### The effective electron mass of crystals that contain nitrogen: a screening

This search goes through 8 crystals that contain nitrogen to find an effective electron mass of 0.8 mₑ, within 0.1 mₑ. We calculate the effective electron mass with LDA in SIESTA for one crystal at a time. We use crystal structures that HSE06 relaxed beforehand. The table below lists the minimum direct gap of every candidate, taken from earlier calculations.

| candidate | minimum direct gap (eV) |
|---|---|
| Si3Ge3N8 (R3) | 3.3 |
| AlHgNO (Pmma) | 2.3 |
| MgAlNO (Pmc2_1) | 3.3 |
| SiGe5N8 (Pm) | 2.7 |
| AlCdNO (Pmc2_1) | 1.6 |
| MgCN2 (R-3m) | 4.5 |
| ZnAlNO (Pmc2_1) | 2.5 |
| Si3Sn3N8 (C2) | 1.7 |

To choose among the candidates, the search uses what earlier results show for crystals that contain nitrogen, namely that a larger minimum direct gap mostly comes with a larger effective electron mass.

A first calculation for MgAlNO yields 0.3 mₑ. The value falls short, so the search moves to a larger minimum direct gap. MgCN2, at 4.5 eV, returns 0.9 mₑ. The crystal thus fulfils the condition, and the search ends after two runs.